A search over thickness of a hydrogen-capped film with (110) faces for the wanted ionisation energy of SiC (zinc blende)

The goal is an ionisation energy of 5.307 eV for SiC (zinc blende), within 0.003 eV. We look for the thickness of a hydrogen-capped film with (110) faces that gives it. The runs use rSCAN in GPAW. Before these calculations, the crystal structures had been relaxed. The method for that was PBE. The catch is that runs exist for 4.6, 9.3, 13.9 and 18.6 Å and for nothing in between.

We start at 13.9 Å. The result is 5.317 eV. The value is above the target. We do not yet know the direction, so the next run is at 18.6 Å. That gives 5.309 eV. That is close enough to the target. The search took two runs.